### Finding a crystal with a wanted defect formation energy among oxygen vacancies

Which of the 15 oxygen vacancies reaches a defect formation energy of 2.6 eV, within 0.1 eV? We answer this by calculating candidates one at a time with PBEsol in GPAW 26.7.0.

The table below lists the maximum shift of a host atom of each candidate, taken from earlier calculations.

<table>
<tr><th>candidate</th><th>crystal structure</th><th>defect</th><th>max. shift of a host atom (Å)</th></tr>
<tr><td>Si3PbO8</td><td>C2</td><td>O vacancy (site 4 of 4), cell of 23 atoms</td><td>0.560</td></tr>
<tr><td>ZnAl4CdO8</td><td>Cm</td><td>O vacancy (site 8 of 8), cell of 27 atoms</td><td>0.457</td></tr>
<tr><td>SnSiO4</td><td>Cmmm</td><td>O vacancy (4-fold site), cell of 23 atoms</td><td>0.824</td></tr>
<tr><td>Mg3ZnSiGeO8</td><td>P3m1</td><td>O vacancy (site 3 of 4), cell of 27 atoms</td><td>0.149</td></tr>
<tr><td>MgZn2O3</td><td>R3</td><td>O vacancy (site 4 of 4), cell of 23 atoms</td><td>0.276</td></tr>
<tr><td>SiGeO4</td><td>Cmmm</td><td>O vacancy (next to 2 Ge and 1 Si), cell of 23 atoms</td><td>0.167</td></tr>
<tr><td>ZrTiO4</td><td>Pmc2_1</td><td>O vacancy (next to 2 Zr), cell of 23 atoms</td><td>0.509</td></tr>
<tr><td>WMoO6</td><td>P4mm</td><td>O vacancy (next to 1 Mo), cell of 31 atoms</td><td>0.472</td></tr>
<tr><td>NaCuO</td><td>I4/mmm</td><td>O vacancy, cell of 35 atoms</td><td>0.157</td></tr>
<tr><td>SiGe3N4O2</td><td>P1</td><td>O vacancy (next to 2 Ge), cell of 29 atoms</td><td>0.309</td></tr>
<tr><td>ZrHf2TiO8</td><td>P-42m</td><td>O vacancy (3-fold site), cell of 23 atoms</td><td>0.126</td></tr>
<tr><td>GeO2</td><td>P3_221</td><td>O vacancy, cell of 26 atoms</td><td>0.343</td></tr>
<tr><td>GeSnO4</td><td>Cmmm</td><td>O vacancy (next to 1 Ge and 2 Sn), cell of 23 atoms</td><td>0.189</td></tr>
<tr><td>Na14Mn2O9</td><td>P-3</td><td>O vacancy (site 2 of 3), cell of 24 atoms</td><td>0.129</td></tr>
<tr><td>Ti3GeO8</td><td>Cm</td><td>O vacancy (site 4 of 8), cell of 35 atoms</td><td>0.463</td></tr>
</table>

Earlier results for oxygen vacancies show that those with a larger maximum shift of a host atom mostly have a lower defect formation energy. We use this to guide the choice of candidates.

1. We started with the O vacancy in MgZn2O3, which gives 3.9 eV.
2. That is too high, so the next candidate should have a larger maximum shift of a host atom. We chose the O vacancy in ZnAl4CdO8, whose maximum shift of a host atom is 0.457 Å, and it gives 2.6 eV.

This crystal meets the target within the tolerance, so no further candidates were needed after two runs.